# Screening crystals that contain tungsten by density

The question is which of 11 crystals that contain tungsten has a density of 11.735 g/cm³, within 0.300 g/cm³. We calculate the density one candidate at a time, with r2SCAN in the unnamed plane-wave code.

Each candidate's mean atomic mass is known in advance. Here they are.

\begin{tabular}{lrr}
\hline
candidate & structure & mean atomic mass (u) \\
\hline
VW3 & Cmmm & 150.62 \\
WSi3C4 & P3m1 & 39.52 \\
Hf2TaWN2 & P4mm & 124.96 \\
WMoN & R3m & 97.93 \\
PtWGe2 & Heusler & 131.05 \\
TaW7 & Cmmm & 183.48 \\
TaWN2 & Imm2 & 98.20 \\
Ru2W & P-3m1 & 128.66 \\
WMoSiC & P3m1 & 79.97 \\
W2SiGe & Cmmm & 117.10 \\
WSn3O8 & Immm & 55.66 \\
\hline
\end{tabular}

For crystals that contain tungsten, earlier results suggest that where the mean atomic mass is higher, the density is mostly higher as well. That points us toward the next candidate. We start with WSi3C4, which gives 5.978 g/cm³. Since the value is too low, we pick a candidate with a higher mean atomic mass. That is TaWN2, at 98.20 u, which yields 15.587 g/cm³. If we draw a straight line through the last two results, the target falls at a mean atomic mass of roughly 74.68 u. The closest candidate left is WMoSiC, at 79.97 u, which yields 10.611 g/cm³. Treating the last two results as lying on a straight line, we expect the target near a mean atomic mass of 84.09 u. We take WMoN, whose mean atomic mass of 97.93 u is closest, and get 13.543 g/cm³. Let us take stock. The results so far, read together with the guiding rule, place the wanted mean atomic mass between 79.97 u and 97.93 u, with 11.735 g/cm³ as the aim. No candidate we have not yet tried falls inside that window, so the search stops here. The nearest we came was 10.611 g/cm³, for WMoSiC.